This part asks at which strain along [010] under uniaxial stress the minimum direct gap of Cd3Br2Cl2F2 (Fmmm) comes to 2.149 eV, with a tolerance of 0.007 eV. To answer this, calculations were run with optB86b-vdW in VASP 6.6.1. For the relaxation of the crystal structures, PBEsol was used, a different method from the one behind these values. Only a fixed set of settings is available for the runs, namely -1, 0, +1 and +2 %.

At 0 %, the first calculation gives 2.207 eV. This is higher than the target. To see which direction helps, a second run is made at +2 %, with a result of 2.132 eV.

The target lies between the results at 0 % and +2 %, so the next run is at +1 %, between the two. It gives 2.169 eV. The search ends without a match. The results for +1 % and +2 % bracket the target of 2.149 eV, but both are outside the tolerance, and there is no setting between them. The nearest result is 2.132 eV, from +2 %. Drawing a straight line between the two results gives an estimate of about +1.5 % for the target.